Looking through crystals of space group P-6m2 that contain sulfur for a target value of maximum zone-centre phonon frequency without LO shift

Goal: among 8 crystals of space group P-6m2 that contain sulfur, find one with a maximum zone-centre phonon frequency without LO shift of 413.86 cm⁻¹ (tolerance 7.00 cm⁻¹). Each candidate is calculated separately in SevenNet at the SevenNet-l3i5+D3(BJ) level.

The mean atomic mass, already known, is listed for each candidate:

```
candidate  mean atomic mass (u)
GaInS2                       62
InS                          73
WSnS4                        72
In2SeS                       85
WMoSe2S2                     84
GaInSeS                      74
MoSeS                        69
Al2SeS                       41
```

Guide for the choice: in earlier results for crystals of space group P-6m2 that contain sulfur, a higher mean atomic mass mostly comes with a lower maximum zone-centre phonon frequency without LO shift.

Run 1 is GaInSeS. Result: 288.73 cm⁻¹.

The result lies below the target. The next candidate therefore has a lower mean atomic mass: MoSeS, at 69 u, which gives 460.69 cm⁻¹.

By a straight-line estimate the target lies at a mean atomic mass of about 70 u. Next is WSnS4 (72 u), the closest left: 412.38 cm⁻¹.

Close enough to 413.86 cm⁻¹, so this crystal is the answer. Stopped after three runs.